We look for the biaxial strain in its plane that brings the maximum zone-centre phonon frequency without LO shift of InSbTeSe2 (single layer) to 189 cm⁻¹, with a tolerance of 1 cm⁻¹, using PBEsol calculations in VASP. The set of available settings is limited to 0, +0.5, +1 and +2 %.

The first calculation is made at 0 % and gives 193 cm⁻¹. At the extreme setting the value is too high. With no setting further out to try, the search has to continue on the opposite side, and +1 % is the next candidate. Its result is 187 cm⁻¹. A straight line through the last two runs reaches the target at about +0.67 %. The nearest available setting is +0.5 %, which gives 190 cm⁻¹. This is within the tolerance, so the search stops here.